Among 10 crystals of space group R-3m, which reaches a transverse speed of sound of 1.56 km/s to within 0.03 km/s? CP2K calculations with PBE+D3, one candidate at a time, will tell.

For every candidate, the volume per atom is already available from previous calculations and is listed below.

| candidate | volume per atom (Å³) |
|---|---|
| CsRbCl2 | 41.9 |
| Lu2BiAs | 26.0 |
| Sr2Zn4InTl | 23.3 |
| P2Se3 | 21.1 |
| LiSbSe2 | 23.1 |
| CsRbH2 | 29.9 |
| LiSbTe2 | 28.2 |
| LiSbS2 | 20.3 |
| CsRbBr2 | 48.1 |
| LiAgH2 | 10.3 |

In earlier results for crystals of space group R-3m, volumes per atom and transverse speeds of sound mostly move in opposite directions: a larger volume per atom, a lower transverse speed of sound. The selection follows this trend. The calculation for LiAgH2, the first candidate, yields 1.91 km/s. The result is above the target. We move to a larger volume per atom and take LiSbS2 (20.3 Å³), which gives 2.80 km/s. LiSbS2 breaks the rule of thumb: its result lies further from the target, so more than the volume per atom plays a part. Since that is too high, CsRbBr2, with a larger volume per atom of 48.1 Å³, is next. Result: 1.30 km/s. A straight line through the last two results puts the target at a volume per atom of about 43.3 Å³. Nearest among the rest is CsRbCl2 (41.9 Å³), which gives 1.49 km/s. Too low, so next comes a crystal with a smaller volume per atom: CsRbH2, at 29.9 Å³. It gives 1.58 km/s. This is the crystal that was looked for. Total: five runs.